This search aims to identify, among 10 crystals of three elements, one whose band gap equals 1.556 eV within 0.100 eV. The band gap of each candidate is computed individually with r2SCAN in GPAW. The geometries were not optimized with the present method. They had been relaxed with PBEsol in advance.

The mean atomic mass is already known for each candidate and is listed in the following table.

| candidate | structure | mean atomic mass (u) |
|---|---|---|
| SiAs2O7 | P2_1/c | 29 |
| MgMoF6 | R-3 | 29 |
| Cs2Pd3S4 | Fmmm | 79 |
| GaTlBi2 | P4/mmm | 173 |
| ZnPbTe2 | R-3m | 132 |
| CaMgS2 | R-3m | 32 |
| TiC2O6 | C222 | 19 |
| AlGa2N3 | Imm2 | 35 |
| Ag3IO | Pm-3m | 93 |
| BaSrBi | Imm2 | 145 |

For crystals of three elements, the band gap is mostly smaller where the mean atomic mass is higher, according to earlier results. This relation informs the selection. The search starts with TiC2O6, for which the calculation gives 3.146 eV. This is above the target, so a crystal with a higher mean atomic mass is taken next. The choice is Cs2Pd3S4, whose mean atomic mass is 79 u, and it gives 1.565 eV. The result matches the target of 1.556 eV within the tolerance, so this crystal is the one sought, found after two runs.